Which of 10 crystals of space group I422 has a density of 3.185 g/cm³, within 0.400 g/cm³? To answer this, the density is computed for each candidate in turn, with PET-OMAD-S in UPET 0.3.1.

For each candidate, the mean atomic mass is known in advance. The values are:

```
candidate  mean atomic mass (u)
GaIn3Te4                    116
Al4CuRh                      46
InTlAg2I4                   130
LiRhPb4                     156
PtRhPb4                     188
AuRhPb4                     188
V10SiPbB4                    49
CsKH2F4                      31
Al4CuPt                      61
Na4MgAg                      37
```

Previous results for crystals of space group I422 show mean atomic mass and density rising together in most cases, those with a higher mean atomic mass having a higher density. This was used to direct the search.

Starting with GaIn3Te4, the calculated value is 6.523 g/cm³. The value exceeds the target. The next candidate therefore has a lower mean atomic mass: Al4CuPt, at 61 u, which gives 6.659 g/cm³. The result for Al4CuPt moved away from the target, contrary to the rule of thumb, so the mean atomic mass does not alone determine the outcome. The search continues. Since the result is too high, CsKH2F4 is chosen next for its lower mean atomic mass of 31 u. Its calculated value is 3.224 g/cm³. This crystal is therefore the one sought.